Task: find, among 9 crystals of three elements, a crystal whose minimum direct gap is 2.6 eV (tolerance 0.1 eV). Method: PBEsol+SOC, program: VASP, one candidate per run.

The table gives the mean nearest-neighbour distance of the candidates, taken from earlier calculations.

```
candidate                  mean nearest-neighbour distance (Å)
Mg4As2Se (P-6m2)                                         2.540
MgZnTe2 (P-4m2)                                          2.681
ScNiSb (half-Heusler)                                    2.614
TaAgO3 (cubic perovskite)                                2.142
AlGa3P4 (P-43m)                                          2.357
SnPbSe2 (R-3m)                                           2.989
Mg4As2S (P-6m2)                                          2.500
Ga3AlAs4 (P-43m)                                         2.454
AlAgO2 (P6_3/mmc)                                        1.962
```

Earlier results for crystals of three elements show that those with a larger mean nearest-neighbour distance mostly have a smaller minimum direct gap. This guides the choice of the next candidate.

1. The first candidate is MgZnTe2. Its minimum direct gap comes out at 1.3 eV.
2. Too low. Next is a crystal with a smaller mean nearest-neighbour distance, namely TaAgO3 (2.142 Å), which gives 2.0 eV.
3. Since the value is below the target, we move to a smaller mean nearest-neighbour distance and take AlAgO2, whose mean nearest-neighbour distance is 1.962 Å. The result is 2.6 eV.

The tolerance is met, and the search ends with this crystal.